At which biaxial strain in the (001) plane does the band gap of ScAlN2 (P4/mmm) reach 1.88 eV, within 0.02 eV? Calculations with DD-r2SCANH in VASP can answer this. These calculations start from structures that were already relaxed with HSE06. Runs were possible at a fixed set of settings only. These were -2.4, -1.2, 0, +1.2 and +2.4 %.

A first calculation at 0 % gives 1.79 eV. The result is below the target. We need a second point to learn the direction. At -2.4 %, we get 1.55 eV. A linear estimate puts the target at roughly +0.9 %. We try +1.2 %, the nearest setting, and get 1.87 eV. The value is within the tolerance. No further runs are needed.